Calculations with PBE+D3(BJ) in GPAW 26.7.0 are used to find at which biaxial strain in the (001) plane the minimum direct gap of BiSb3Te2Se4 (Pm) comes to 0.280 eV, within 0.008 eV. Runs are possible only at -3, -1.5, 0, +1.5 and +3 %.

The search begins at 0 %, which gives 0.255 eV. The value is too low, and the direction is not yet known. A run at +3 % gives 0.193 eV. From a straight line through the last two points, the target lies at about −1.2 %. The run at −1.5 % gives 0.296 eV. −1.5 % and 0 % are neighbours, and the target of 0.280 eV falls between their results. Neither is within the tolerance. No setting meets the target. The nearest result is 0.296 eV, from −1.5 %. Linear interpolation puts the target at about −0.9 %.

The full list of runs is given below, in run order.

```
strain (%),minimum direct gap (eV)
0,0.255
3,0.193
-1.5,0.296
```